The goal is to find, among 15 crystals that contain lithium, one with a maximum zone-centre phonon frequency without LO shift of 487.94 cm⁻¹ ± 20.00 cm⁻¹. Each candidate is calculated with MACE-MPA-0 in MACE.

The table lists the volume per atom of each candidate, taken from earlier calculations.

```
candidate    structure  volume per atom (Å³)
LiMg2In2Ir3      P-4m2                  16.4
LiZnSn2          P-3m1                  22.1
Li3N          P6_3/mmc                   8.6
LiInPt2F8         I422                  13.5
LiAl2Ni        Heusler                  12.6
SrLi3AuSb2         R3m                  22.4
LiTaO3             R3c                  10.9
Li4ZnAg2Si         R3m                  15.2
LiLa2ZnTl2       P-6m2                  26.1
Li4VCO6             C2                  10.3
LiCr2InF8         I422                  12.1
Li8IrO6         P6_3cm                  10.0
Li2ZnSnS4       Pmn2_1                  21.9
LiAu7O4           C2/m                  17.3
Li4Ru3MoP4        Amm2                  15.7
```

For crystals that contain lithium, earlier results link a larger volume per atom to a lower maximum zone-centre phonon frequency without LO shift in most cases. This trend guides which candidate is tried next.

The first candidate is LiInPt2F8, with a maximum zone-centre phonon frequency without LO shift of 459.16 cm⁻¹. Too low. The next candidate, LiAl2Ni, has a smaller volume per atom of 12.6 Å³ and gives 480.56 cm⁻¹. LiAl2Ni meets the target of 487.94 cm⁻¹ with 480.56 cm⁻¹, after two runs.